Which of 11 films with (100) faces that contain silicon has a work function of 3.6 eV, within 0.1 eV? The work function is calculated with PBEsol in the unnamed plane-wave code, one candidate at a time.

Below is the mean nearest-neighbour distance for each candidate, as found in earlier calculations.

```
candidate        crystal structure                     film  mean nearest-neighbour distance (Å)
W3Si5Ge(100)                  Fmm2                    9.1 Å                                2.523
NiSi(100)                     Pnma                   12.7 Å                                2.262
TiTaSi2Ge2(100)                 C2                    6.4 Å                                2.564
Pt4SiGe(100)                  C2/m                   10.0 Å                                2.410
ThGaSi(100)                  I-4m2                    8.3 Å                                2.636
Sc2AlSi2(100)               P4/mbm                   19.6 Å                                2.538
Hf2TaSi2(100)               P4/mbm                   10.2 Å                                2.567
Ru2Si(100)                    Pnma                   10.5 Å                                2.438
CoRuSiGe(100)                    –  14 Å, Ge at the surface                                2.326
Zr3Si(100)                  P4_2/n                   10.9 Å                                2.723
ZrTiSi2Ge2(100)                 C2                   10.9 Å                                2.578
```

Among films with (100) faces that contain silicon, a larger mean nearest-neighbour distance has mostly gone with a smaller work function in earlier results. The choice follows this trend.

The search starts with ZrTiSi2Ge2(100), which gives 4.1 eV. The result exceeds the target, so a crystal with a larger mean nearest-neighbour distance follows. Zr3Si(100), with 2.723 Å, gives 3.6 eV. The result lies within the tolerance, so this is the crystal being sought.